At which strain along [0001] under uniaxial stress does the transverse strain of Mn2TeS (R-3m) reach 0.361 %, within 0.050 %? We answer this with a series of PET-OMat-S calculations in UPET 0.3.1. Only the settings -2.4, -1.2, +1.2 and +2.4 % were available for the calculations, and any answer must be drawn from them.

At +1.2 %, the initial run gives -0.260 %. The value so far was too low. Because a crystal that is stretched in one direction usually shrinks across it, the next run used -2.4 %, which gave 0.640 %. From the last two runs, a linear estimate puts the target at roughly -1.3 %. At -1.2 %, the closest setting available, the result is 0.337 %. That is close enough to the target of 0.361 %, and the search is complete after three runs.